You want to know which of 10 point defects in crystals that contain aluminium comes to a defect formation energy of 4.49 eV, give or take 0.30 eV. I work through them one at a time with PBE in VASP 6.6.1.

Here is the outward shift of the neighbours for each candidate, as known from earlier calculations.

| candidate | crystal structure | defect | mean outward shift of neighbours (Å) |
|---|---|---|---|
| Al3Ag | Cu3Au type | Ag vacancy, cell of 31 atoms | -0.05 |
| AlGa2Sb3 | P3m1 | Sb vacancy (next to 3 Al and 1 Ga), cell of 23 atoms | -0.14 |
| BaSrAl7Ge | P4mm | Al vacancy (site 4 of 5), cell of 29 atoms | -0.20 |
| Sr2TaAlO6 | Fm-3m | Sr-on-Ta antisite, cell of 40 atoms | 0.22 |
| Al5GaN6 | R3 | Al vacancy (site 1 of 3), cell of 47 atoms | 0.22 |
| Hf4Al2CN | P-3m1 | N vacancy, cell of 31 atoms | 0.04 |
| Al2Ga3InN6 | Cm | N vacancy (next to 1 Al and 3 Ga), cell of 23 atoms | -0.02 |
| AlBPN | P3m1 | N vacancy, −1% biaxial strain in the (0001) plane, cell of 35 atoms | 0.00 |
| AlGa3In2N6 | P3m1 | N vacancy (site 1 of 6), cell of 35 atoms | -0.07 |
| AlGaInP3 | P3m1 | Ga-on-Al antisite, cell of 24 atoms | 0.01 |

Among point defects in crystals that contain aluminium, a larger outward shift of the neighbours mostly goes with a higher defect formation energy, according to earlier results. That guides which candidate I try.

The Al vacancy in BaSrAl7Ge goes first, at 1.10 eV. Too low, so I move to a larger outward shift of the neighbours. The N vacancy in AlGa3In2N6 has -0.07 Å and comes out at 1.11 eV. The value is too low. Next is the N vacancy in Hf4Al2CN, with a larger outward shift of the neighbours of 0.04 Å, and it gives 4.44 eV. This lies within the tolerance, so the search ends with this crystal after three runs.